## Si3Ge2SnC2 (Cm): the biaxial strain in the (010) plane required for a prescribed volume per atom

To determine at which biaxial strain in the (010) plane the volume per atom of Si3Ge2SnC2 (Cm) comes to 16.546 Å³ (within 0.030 Å³), we performed a series of PBE calculations with GPAW 26.7.0. Runs can be carried out only at -1, -0.5, 0, +0.5 and +1 %, with no intermediate settings.

The first run, at 0 %, gives 16.421 Å³. So far the value is too low. It is known that stretching a crystal usually gives it more volume, and the search therefore continues with +0.5 %, for which we obtain 16.560 Å³. Since this is within the tolerance, the search is complete after two runs.